The task is to find the share of Cd replaced by Hg at which Zn2Cd3Te5 (Imm2) has a lattice parameter a of 4.466 Å, within 0.001 Å. For this, calculations are made with Stillinger-Weber in LAMMPS. For this question, the settings at which runs can be carried out are 0, 33.3, 66.7 and 100 %, and no others.

A value of 4.460 Å is found in the first run, which is made at 66.7 %. Since the value is too low and the right direction is not yet known, a second run is made at 33.3 %. This gives 4.466 Å. The difference from the target, 4.466 Å, is now within the tolerance, so the search can be ended.